Matching a target density within a set of crystals of space group F-43m that contain iridium

We have 15 crystals of space group F-43m that contain iridium. We want one whose density is 9.0 g/cm³, give or take 0.2 g/cm³. The density comes from r2SCAN calculations in VASP 6.6.1, one crystal after another.

For every candidate, we already know the mean atomic mass:

| candidate | mean atomic mass (u) |
|---|---|
| HfInIrRu | 146.7 |
| MgZrInIr | 105.6 |
| HfMnIrGe | 124.6 |
| TiMnIrGe | 91.9 |
| MgZrAlIr | 83.7 |
| HfTlIrRu | 169.0 |
| ZrMnIrGe | 102.8 |
| BaTiGaIr | 111.8 |
| SrTiGaIr | 99.4 |
| TiZnGaIr | 93.8 |
| MgTiGaIr | 83.5 |
| TiAlIr4 | 140.6 |
| TaAlAgIr | 127.0 |
| MgZrTlIr | 128.0 |
| HfAlIrRu | 124.7 |

Earlier results for crystals of space group F-43m that contain iridium show that a higher mean atomic mass mostly goes with a higher density. This guides the choice.

The first candidate is MgZrInIr. Its density comes out at 9.8 g/cm³.

Too high. We move to a lower mean atomic mass and pick SrTiGaIr, whose mean atomic mass is 99.4 u. This gives 9.1 g/cm³.

That matches the target. The search stops here.